Which of 12 crystals of space group I-42m has a formation energy of −1.5114 eV/atom, within 0.1000 eV/atom? To find out, the formation energy was calculated for one candidate after another with SevenNet-l3i5+D3(BJ) in SevenNet 0.13.0.

Earlier calculations give the volume per atom for every candidate, as shown in the following table.

```
candidate   volume per atom (Å³)
NaLaZr2O6                 13.725
Cs3TaO8                   19.340
Zn2AlAgS4                 20.194
Rb3TaO8                   16.981
NaLaSn2O6                 13.065
Y2ScInF12                 19.257
CdCu2GeSe4                22.886
CaZr2PbO6                 13.808
LaScAl2O6                 10.162
NaLaHf2O6                 13.263
ZrHf2TiO8                 10.995
YScAl2O6                   9.739
```

Among crystals of space group I-42m, previous results show that the formation energy is mostly higher where the volume per atom is larger, so the choice was guided by the volume per atom.

I began with Zn2AlAgS4, which gives −0.8407 eV/atom.

Since the result is too high, I moved to Rb3TaO8, whose volume per atom is smaller at 16.981 Å³, and this gives −1.4939 eV/atom.

Since this is within the tolerance, the search ended here with the crystal that was being looked for, having needed two runs.